Selection from crystals that contain indium by estimated Vickers hardness

The search covers 13 crystals that contain indium, with a target estimated Vickers hardness of 10.9 GPa and a tolerance of 0.2 GPa. Calculations are made with SevenNet-l3i5 in SevenNet 0.13.0, one candidate at a time.

Earlier calculations give the following values of mean nearest-neighbour distance for the candidates.

| candidate | mean nearest-neighbour distance (Å) |
|---|---|
| Ga2In3As5 (C2) | 2.553 |
| Al3Ga2In2P7 (I-4m2) | 2.417 |
| Al2GaIn5As2P6 (Cm) | 2.489 |
| GaIn3Sb4 (P-43m) | 2.777 |
| AlGa2InSbAs3 (Cm) | 2.535 |
| Al2Ga2InSb5 (C2) | 2.706 |
| Ga3In2Sb5 (C2) | 2.725 |
| Ga2InSbAs2 (P3m1) | 2.558 |
| InN (zinc blende) | 2.191 |
| Ga2In4As5P (Cm) | 2.562 |
| AlGa3In2N6 (P3m1) | 1.981 |
| InSb (wurtzite) | 2.874 |
| AlGaIn4As5P (Cm) | 2.559 |

Earlier results for crystals that contain indium show that those with a larger mean nearest-neighbour distance mostly have a lower estimated Vickers hardness. This is used to guide the choice of candidates. The first candidate is InSb, with an estimated Vickers hardness of 1.7 GPa. Too low. A smaller mean nearest-neighbour distance is chosen next, that of AlGa3In2N6 (1.981 Å), which yields 10.8 GPa. The crystal sought is thus identified after two runs.